# Picking a crystal from crystals that contain arsenic by its minimum direct gap

Goal: find which of 14 crystals that contain arsenic comes to a minimum direct gap of 1.037 eV, within 0.100 eV. I ran LDA in SIESTA 5.4.2, one candidate after another. The crystal structures were relaxed with PBE before these calculations.

This table gives the mean atomic mass of each candidate, known before the search.

```
candidate	structure	mean atomic mass (u)
GaAlAs2	Pmn2_1	62
Al2SbAs	R3m	63
Al5GaSb2As4	P1	62
Ca4AsPI2	C2/m	65
Al3SbAs2	P3m1	59
Li2TaAsO6	R3	37
ScAsO4	I4_1/amd	31
Al5GaAs6	Cm	55
AlAsO4	P3_121	28
Al3Ga2As5	R3m	60
Na2LiGaAs2	Cmce	45
FeAs2	Pnnm	69
Ga7AsP6	Imm2	53
Al2GaAsP2	P3m1	43
```

I chose the next candidate using a trend from earlier results for crystals that contain arsenic: where the mean atomic mass is higher, the minimum direct gap is mostly smaller.

I started with Li2TaAsO6, which gives 2.956 eV. Since the result is above the target, I picked Al3Ga2As5, with a higher mean atomic mass of 60 u. Its result is 0.800 eV. To bring the value up I chose Al3SbAs2, with a lower mean atomic mass (59 u). It gives 0.532 eV. For Al3SbAs2 the value went the wrong way despite its mean atomic mass. The rule of thumb does not hold every time, and I carried on. To bring the value up I chose Ga7AsP6, with a lower mean atomic mass (53 u). It gives 1.239 eV. By a straight line through the two latest results, the target lies near a mean atomic mass of 55 u. So next is Al5GaAs6, at 55 u: 1.069 eV. That is close enough to 1.037 eV, so the search ends with this crystal.